For Ga2SeS2 (Cc), we seek the share of S replaced by Te giving a lattice parameter b of 6.5903 Å, with a tolerance of 0.0050 Å, from PBEsol calculations carried out in GPAW. Calculations are available only at 0, 25, 50, 75 and 100 %.

Starting at 75 %, we obtain 6.8231 Å. A single run leaves the direction open, and the value is above the target. We therefore calculate at 25 % as well and obtain 6.5794 Å.

The target falls between the values at 25 % and 75 %. A run at the intermediate setting 50 % gives 6.5912 Å. This result lies within the tolerance, which ends the search after three runs. An interpolation between the runs puts the setting for exactly 6.5903 Å at about 48.1 %.